Lattice parameter a of Cu3Pt (Cu3Au type) as a function of pressure

Which pressure brings the lattice parameter a of Cu3Pt (Cu3Au type) to 3.657 Å, within 0.002 Å? PBEsol calculations in GPAW 26.7.0 are made at several settings to find out. The available settings are limited to 0, 1.5, 3 and 4.5 GPa.

The run at 0 GPa comes first and gives 3.678 Å.

It is known that pressure usually shortens the lattice parameters. The value so far being too high, 1.5 GPa was chosen next and gave 3.669 Å.

A straight line through the last two runs reaches the target at about 3.5 GPa. The nearest available setting, 3 GPa, gives 3.660 Å.

The last step went the right way but not far enough, so the next run is at 4.5 GPa. It gives 3.651 Å.

The search ends without a match. The target of 3.657 Å lies between the results for 3 GPa and 4.5 GPa, which are adjacent settings. Neither is within the tolerance. The nearer one is 3 GPa, with 3.660 Å, and linear interpolation puts the target at about 3.5 GPa.